We look for the shear strain between [11-20] and [0001] that gives AlP (wurtzite) a mean nearest-neighbour distance of 2.4018 Å, within 0.0006 Å, using GFN1-xTB calculations in tblite 0.8.0. Runs can only be set up at the following settings: 0, +1.12, +2.25 and +3.38 %.

The search begins at 0 %, which gives 2.4066 Å. Since the starting setting was an extreme one and its result came out too high, the search can only move in one direction. Trying +1.12 % gives 2.4036 Å. Next, a linear estimate from the last two runs gives about +1.8 %, so the run is made at +2.25 %. It gives 2.4007 Å. In the end, neither +1.12 % nor +2.25 % gives a result within the tolerance, although 2.4018 Å lies between their results and the two settings are neighbours. The closer one is +2.25 %, at 2.4007 Å. A straight line through both results hits the target near +1.8 %.